The search looked for a minimum optical phonon frequency of 118 cm⁻¹, within 5 cm⁻¹, among 11 crystals of three elements. Each candidate was calculated in turn in UPET at the PET-OMAD-S level. The following table lists the mean nearest-neighbour distance of every candidate, as obtained in earlier calculations.

| candidate | structure | mean nearest-neighbour distance (Å) |
|---|---|---|
| BaWO3 | cubic perovskite | 2.181 |
| Si14GeSn | P-42m | 2.374 |
| VW3Si4 | Pmm2 | 2.497 |
| WMo2N3 | Cmc2_1 | 2.155 |
| Ta3Al2W3 | R32 | 2.595 |
| B5P3N2 | R3m | 1.730 |
| Al2CdTe4 | I-4 | 2.660 |
| GaIn5As6 | Pm | 2.576 |
| MgZn2Se3 | Immm | 2.634 |
| Ge7Pb3C2 | Cm | 2.296 |
| InAlN2 | R-3m | 2.135 |

In earlier results for crystals of three elements, those with a larger mean nearest-neighbour distance tended to have a lower minimum optical phonon frequency. Candidates were chosen with this in mind.

First, InAlN2 was taken, giving a minimum optical phonon frequency of 190 cm⁻¹.

The result was too high, so a crystal with a larger mean nearest-neighbour distance was taken next: VW3Si4, whose mean nearest-neighbour distance is 2.497 Å. It gave 86 cm⁻¹.

The straight line through the last two points reached the target at a mean nearest-neighbour distance near 2.386 Å. The next candidate was therefore Si14GeSn, whose mean nearest-neighbour distance is 2.374 Å. It gave 76 cm⁻¹.

Against expectation, Si14GeSn moved the result away from the target, showing that the mean nearest-neighbour distance did not settle the matter. To raise the value, WMo2N3 was calculated next, its mean nearest-neighbour distance being 2.155 Å and thus smaller. The result was 117 cm⁻¹.

This crystal matched the target of 118 cm⁻¹, and the search was ended after four runs.